Searching crystals of space group Imma for a target mean nearest-neighbour distance

The question is which of the 10 crystals of space group Imma reaches a mean nearest-neighbour distance of 1.8881 Å within 0.0400 Å. Each candidate gets its own calculation with r2SCAN in VASP. The mean atomic mass of each candidate is listed below. These values are already known.

| candidate | mean atomic mass (u) |
|---|---|
| Ca3SiO | 32.86 |
| BaSrCl2F2 | 55.64 |
| InAg | 111.34 |
| Ca3SiS | 36.08 |
| AlCuW | 91.46 |
| GaInAs2 | 83.60 |
| HfSnS4 | 70.91 |
| VCuO4 | 29.75 |
| Sr2ZrHfP4 | 71.11 |
| Ca3SiSe | 45.46 |

For crystals of space group Imma, earlier results link mean atomic mass and mean nearest-neighbour distance. A higher mean atomic mass usually comes with a larger mean nearest-neighbour distance. The next candidate is chosen on this basis.

The first candidate is BaSrCl2F2. Its mean nearest-neighbour distance comes out at 2.7446 Å. That is too high. The next candidate has a lower mean atomic mass. It is VCuO4, at 29.75 u, and it gives 1.7575 Å. A straight line through the last two results puts the target at a mean atomic mass of about 33.18 u. Of the candidates left, Ca3SiO is closest, at 32.86 u. It gives 2.5088 Å. After three runs, the search stops here. The wanted crystal should have a mean atomic mass from 29.75 u to 32.86 u. This follows from the results so far and the search rule. No remaining candidate lies in that window. The closest result was for VCuO4, with 1.7575 Å.